## Tuning the static permittivity of ScAlO3 (R3c) by biaxial strain in the (0001) plane

For ScAlO3 (R3c), we want the biaxial strain in the (0001) plane at which its static permittivity equals 16.60 within 0.20. Runs with PBEsol in VASP settle this. Calculations were possible only at -1.5, 0, +1.5 and +3 %.

Starting with 0 %, we get 15.35. That is too low, and one run does not tell us which way to go, so a second run follows at +1.5 %. It gives 16.57. That is close enough to the target of 16.60, and the search stops after two runs.